# Solution: choosing the pressure that gives AlCuAg (Imm2) its wanted density

Question: which pressure gives AlCuAg (Imm2) a density of 8.040 g/cm³, within 0.020 g/cm³? It is answered by runs with PBEsol in SIESTA. The setting must be one of 0, 1.5, 3 and 6 GPa, as no other runs are possible.

Run one is made at 0 GPa and gives 7.730 g/cm³.
The value so far is too low. Since pressure raises the density, the next setting is 3 GPa, which gives 7.890 g/cm³.
By a linear estimate from the last two runs, the target lies near 5.8 GPa. The closest setting available, 6 GPa, gives 8.045 g/cm³.
That result is close enough to the target of 8.040 g/cm³, and the search stops after three runs.